This search goes through 14 crystals that contain germanium looking for a mean nearest-neighbour distance of 2.52 Å, within 0.03 Å. We run PBE in VASP on one candidate at a time.

The table gives the known mean atomic mass of each candidate.

```
candidate	structure	mean atomic mass (u)
Si4GeSn3	Pmm2	68
HfSi2GeO8	P2	36
Si6GeSnO16	Fmmm	26
NbMo2Ge6	C222	80
GeSnSb2Se5	Cm	92
Pd3Ge	Cu3Au type	98
SiGe5Sn2	P3m1	79
CoNiSi2Ge2	P4mm	53
Si5Ge4Sn	R3m	55
Si6Ge3PbC4	R3m	46
ZrSi4GeN8	R3m	28
SiGe	zinc blende	50
Mo5Ge6Pb	P3m1	94
GeSnO2	R-3m	56
```

We lean on earlier results for crystals that contain germanium, in which a higher mean atomic mass mostly goes together with a larger mean nearest-neighbour distance.

Starting with HfSi2GeO8, we get a mean nearest-neighbour distance of 1.83 Å. That is too low, so we moved to a crystal with a higher mean atomic mass: NbMo2Ge6, at 80 u. It gives 2.66 Å. A straight line through the last two results puts the target at a mean atomic mass of about 73 u. Of the candidates left, Si4GeSn3 comes closest, with 68 u, and it gives 2.51 Å. That matches the target of 2.52 Å, so this crystal is our answer and the search is done.